### Matching a target volume per atom within crystals that contain nickel

Which of 12 crystals that contain nickel has a volume per atom of 8.84 Å³, within 0.30 Å³? The volume per atom is calculated with PBEsol in GPAW 26.7.0, one candidate at a time.

The search is guided by the mean atomic mass, which is known for all candidates:

```
candidate	structure	mean atomic mass (u)
Co2NiGe	Heusler	62.3
Al6Ni5Pd	C2/m	46.8
NiH	rock salt	29.9
ZrNiH2	Cmmm	38.0
Hf2Ni2GeSn	P-4m2	111.0
ZnNi3C	Pm-3m	50.7
CoNi2Pt	Pmm2	92.8
CoNiS2	P-3m1	45.4
MnNi6Pt	Fm-3m	75.3
Ni3TeO6	R3	40.0
NiAgIr2	P4mm	137.8
Rb2NiO2	I4/mmm	52.3
```

Among crystals that contain nickel, earlier results show a common trend: the higher the mean atomic mass, the larger the volume per atom, in most cases. This trend directs the search.

For CoNi2Pt, chosen first, the result is 11.83 Å³.

A candidate with a lower mean atomic mass should bring the value down. The next one is Co2NiGe, whose mean atomic mass is 62.3 u, and it gives 11.01 Å³.

This is too high, so a crystal with a lower mean atomic mass is taken next: CoNiS2, with 45.4 u. It gives 12.41 Å³.

Against the rule of thumb, CoNiS2 lies further from the target than the previous candidate. Factors other than the mean atomic mass also play a part. The search continues. A candidate with a lower mean atomic mass should bring the value down. The next one is NiH, whose mean atomic mass is 29.9 u, and it gives 6.20 Å³.

A linear estimate places the target near a mean atomic mass of 36.5 u. The next candidate is ZrNiH2 (38.0 u), the closest of those remaining, with a result of 8.63 Å³.

This matches the target of 8.84 Å³ within the tolerance. The crystal sought has been found.